The aim was to find, among 11 films with (110) faces, a crystal whose work function is 3.400 eV to within 0.060 eV. Each candidate was calculated separately using PBE in GPAW.

Earlier calculations provide the mean nearest-neighbour distance for every candidate, as shown in the following table.

```
candidate	crystal structure	film	mean nearest-neighbour distance (Å)
Al2NiCu(110)	P4/mmm	8.3 Å	2.49
Mn2Fe3Ni5(110)	–	9 Å, Mn at the surface	2.49
LaMgAlAu(110)	F-43m	12.7 Å	2.98
PtF4(110)	Fdd2	13.5 Å	1.93
TiNiCu(110)	I4mm	4.4 Å	2.39
Nb2V3B5(110)	–	8 Å, Nb at the surface	2.14
LiAl2Ni(110)	Heusler	8.3 Å	2.52
Fe2RuOs(110)	–	8 Å, Os at the surface	2.56
Hf2NiRu(110)	Heusler	4.5 Å	2.60
YRuBi(110)	half-Heusler	4.7 Å	2.60
NaYInAg(110)	P4mm	10.3 Å	3.05
```

For films with (110) faces, previous results indicate that the mean nearest-neighbour distance and the work function tend to move in opposite directions: where the mean nearest-neighbour distance is larger, the work function is mostly smaller. This informs the order of candidates.

1. Starting with Mn2Fe3Ni5(110), the result is 4.379 eV.
2. The value is too high. Moving to a larger mean nearest-neighbour distance, the next candidate was Hf2NiRu(110), with 2.60 Å, and it gave 3.808 eV.
3. Since the result is above the target, I chose a crystal with a larger mean nearest-neighbour distance, namely LaMgAlAu(110) (2.98 Å), which gave 3.460 eV.

This crystal is therefore the one that was sought.